Our aim is a density of 5.49 g/cm³ for Si2GeSnO8 (Immm), within 0.01 g/cm³, by choosing the pressure. We find the right setting through rigid-ion Morse calculations done with LAMMPS. For this question, results are available only for 0, 3, 6, 9 and 12 GPa.

We start with 12 GPa and obtain 5.70 g/cm³. We know that pressure raises the density. With the current value too high, this points to 6 GPa as the next setting, and the run there gives 5.60 g/cm³.

A straight line through the last two runs reaches the target at about -0.6 GPa. The nearest setting available is 0 GPa, which gives 5.48 g/cm³. With this, the target of 5.49 g/cm³ is met within the tolerance, and we stop.

To close, the runs are set out below in the sequence in which they were done.

```
pressure (GPa)  density (g/cm³)
12                         5.70
6                          5.60
0                          5.48
```